Using PBEsol in VASP 6.6.1, I calculate the formation energy of one candidate at a time until one of 13 crystals that contain lithium reaches -0.758 eV/atom, within 0.030 eV/atom. The table shows the mean nearest-neighbour distance of the candidates, taken from earlier calculations.

\begin{tabular}{lr}
\hline
candidate & mean nearest-neighbour distance (Å) \\
\hline
LiIn3Co6Sb3 (P-6m2) & 2.535 \\
LiIrF6 (R-3) & 1.913 \\
Li2MoGeS6 (R-3) & 2.378 \\
Li4Mg4As3P (P-43m) & 2.626 \\
LiYAg2 (P4/mmm) & 2.975 \\
Li4PH (I4\_1/a) & 1.971 \\
LiSnSb (Cmc2\_1) & 2.945 \\
LiIn2Sn (Heusler) & 3.152 \\
CaLiN (Pnma) & 2.183 \\
Li2AgBi (F-43m) & 2.911 \\
Li4HgRh2Pb (R3m) & 2.668 \\
Li5AlAgSn (R3m) & 2.725 \\
Li4SiPCN3 (Amm2) & 1.718 \\
\hline
\end{tabular}

Within crystals that contain lithium, the earlier data show that a larger mean nearest-neighbour distance usually means a higher formation energy. This guides which crystal I look at next.

My first calculation is for LiIn3Co6Sb3, and it gives -0.070 eV/atom.

Too high, so the next candidate should have a smaller mean nearest-neighbour distance. I pick LiIrF6, with 1.913 Å, which gives -1.879 eV/atom.

A linear estimate based on the last two results points to a mean nearest-neighbour distance of about 2.298 Å. With 2.378 Å, Li2MoGeS6 is the closest candidate left. It gives -0.499 eV/atom.

Fitting a straight line through the two latest results, I estimate a mean nearest-neighbour distance of about 2.291 Å. No remaining crystal is closer than CaLiN, with 2.183 Å, which gives -0.742 eV/atom.

So this is the crystal the search was after, and I stop here.